## The degree of spin polarisation near the Fermi level of crystals that contain cobalt: looking for a match

Which of 12 crystals that contain cobalt has a degree of spin polarisation near the Fermi level of 76.2 %, within 3.0 %? We calculate the degree of spin polarisation near the Fermi level with LDA in GPAW, one candidate at a time. The atomic positions and cell shapes were relaxed in advance, using r2SCAN. Here is the mean atomic mass of each candidate, known before the search begins.

```
candidate,structure,mean atomic mass (u)
Co6NiPt,P-6m2,75.9
CoRuMo2,P3m1,88.0
CoCu,NiAs type,61.2
MgCoPI,Pmm2,60.3
Co2As,P4/nmm,64.3
Co2ReGe,Heusler,94.2
Al4Co2Pt,Cm,60.1
Ba2CoMoO6,Fm-3m,52.6
Co2Sn,P6_3/mmc,78.9
Co6NiIr,P-6m2,75.6
Co7Ni,Pmm2,58.9
In2Co3Bi2,C2/m,117.8
```

For crystals that contain cobalt, earlier results point to an opposite trend: a higher mean atomic mass mostly means a lower degree of spin polarisation near the Fermi level. That trend guides our choice. Our first calculation is for Co6NiPt, with a result of 53.0 %. We are too low, which points to a crystal with a lower mean atomic mass. With 58.9 u, Co7Ni fits, and it gives 59.3 %. Too low. The next candidate should have a lower mean atomic mass, so we pick Ba2CoMoO6, with 52.6 u, and get 99.5 %. Here the search stops. If we follow the rule that guided it and take the results so far into account, the wanted crystal should have a mean atomic mass no lower than 52.6 u and no higher than 58.9 u. No untried candidate lies in that interval. Our closest result was for Co7Ni, which gave 59.3 %.